### Selecting crystals of space group R3m by effective electron mass

This entry seeks, among 10 crystals of space group R3m, one with an effective electron mass of 0.281 mₑ, within 0.020 mₑ. The effective electron mass is calculated for one candidate at a time with r2SCAN+D3(BJ)-ATM in the unnamed plane-wave code. Each candidate's minimum direct gap, taken from earlier calculations, is shown in the following table.

| candidate | minimum direct gap (eV) |
|---|---|
| GaIn4P5 | 0.9 |
| ZnAlPS | 2.6 |
| GaInSe2 | 0.9 |
| Al2GaIn2As5 | 0.7 |
| Zn3CdSiSnO8 | 1.8 |
| KBrO3 | 4.1 |
| MgZnO2 | 2.2 |
| Zn5Se2S3 | 2.1 |
| MoTeSe | 1.4 |
| TiSiC2 | 1.7 |

Earlier results for crystals of space group R3m show that those with a larger minimum direct gap mostly have a larger effective electron mass. This guides the choice among the candidates.

A first calculation, for ZnAlPS, yields 0.368 mₑ.

With the result too high, MgZnO2 is chosen for its smaller minimum direct gap of 2.2 eV. It returns 0.280 mₑ.

Here the crystal that was looked for is found, and no further candidates are needed.